Target: a volume per atom of 29.3 Å³ (within 0.9 Å³) among 9 crystals of two elements. Candidates are calculated one at a time with PBE using the unnamed plane-wave code.

The mean atomic mass is already known for each candidate:

```
candidate   structure  mean atomic mass (u)
Mg3Hf            Pmm2                 62.85
Zr2In3           R-3m                105.38
NaF               R3m                 20.99
SrMo             Cmcm                 91.78
NiCu2           P-62m                 61.93
B6N            P6/mmm                 11.27
TaF            P4/mmm                 99.97
Cs4Sn           Pm-3m                130.07
OsH3       Cu3Au type                 48.31
```

The candidates are crystals of two elements. Earlier results for crystals of two elements indicate that a higher mean atomic mass mostly comes with a larger volume per atom, and this guides which candidate is tried.

The first candidate is Cs4Sn, with a volume per atom of 83.3 Å³. Too high: the search moves to a lower mean atomic mass, choosing OsH3 (48.31 u). The result is 5.8 Å³. By linear estimate from the last two results, the target lies near a mean atomic mass of 73.10 u. The closest remaining candidate, Mg3Hf at 62.85 u, gives 21.8 Å³. Below target, so a higher mean atomic mass is needed. SrMo, at 91.78 u, gives 29.9 Å³. This crystal is the one sought, and the search ends after four runs.